Selection among crystals of space group Cm that contain oxygen by effective hole mass

We sought, among 9 crystals of space group Cm that contain oxygen, one with an effective hole mass of 0.984 mₑ, within 0.070 mₑ. The effective hole mass was calculated for one candidate at a time, using LAK in VASP 6.6.1. All calculations were performed on structures relaxed beforehand with r2SCAN.

Values of the band gap from earlier calculations are available for all candidates and are collected in the table below.

```
candidate      band gap (eV)
ZrTi2Pb3O9             2.760
ZrSi2Ge4SnO16          3.165
Ta3SbN4O4              2.873
MgZnSiO4               3.217
Mg2Zn5CdO8             1.524
Zn3CdO4                0.966
PbSb2S3O3              2.543
AlGaIn2O6              2.298
ScAlO3                 3.739
```

For crystals of space group Cm that contain oxygen, earlier results indicate that the effective hole mass is mostly larger where the band gap is larger. This served as a guide in the search. The first candidate, AlGaIn2O6, gives an effective hole mass of 2.413 mₑ. Next, Zn3CdO4 was chosen for its smaller band gap of 0.966 eV, since the previous value was too high. It yields 0.564 mₑ. Following the linear estimate of about 1.269 eV for the band gap, the next candidate was Mg2Zn5CdO8 (1.524 eV), which yields 0.969 mₑ. No other candidates were needed, because this crystal meets the target of 0.984 mₑ within the tolerance.